Let's find the pressure at which the static permittivity of LaAgO2 (P6_3/mmc) hits 9.8, within 0.1. We use VASP with PBE for each run. The settings we can run are 0, 5, 10 and 20 GPa, and those are the only ones available to us.

A first run at 0 GPa gives 12.5.

Starting at the edge of the available settings gave a value above what we want. Nothing lies past that edge, so the search can only continue inward, with 10 GPa. That run gives 10.5.

Closer, but not there yet. Going further, to 20 GPa, gives 9.9.

That is within the tolerance of the target, so the search ends here.

Laid out in order, the runs look like this.

| pressure (GPa) | static relative permittivity |
|---|---|
| 0 | 12.5 |
| 10 | 10.5 |
| 20 | 9.9 |